Goal: find among 12 crystals of space group C2/m one with a Young's modulus of 119.0 GPa within 10.0 GPa. Candidates are calculated one after another using PET-MAD-S 1.6 in UPET. The volume per atom of each candidate is known from earlier calculations. The table below lists them.

```
candidate,volume per atom (Å³)
NbAs2,18.4
Hf4CdPt,20.3
ZrNb3N4,11.2
Mg2TaN3,10.4
Na6ZnCd2,28.5
Mg3SbAs,23.7
TaNbGa6,15.6
YSc5N6,11.9
Y2Al3As2,20.3
ZrTa3C2,14.4
Hf2Ti6CN3,13.2
VWSi4,12.9
```

The search relies on earlier results for crystals of space group C2/m. In these, the Young's modulus is mostly lower where the volume per atom is larger.

1. First: Hf2Ti6CN3. Result: 257.8 GPa.
2. The value is too high, so the search moves to a larger volume per atom. Y2Al3As2 has 20.3 Å³, and its result is 113.8 GPa.

This is the crystal the search was for. The search ends.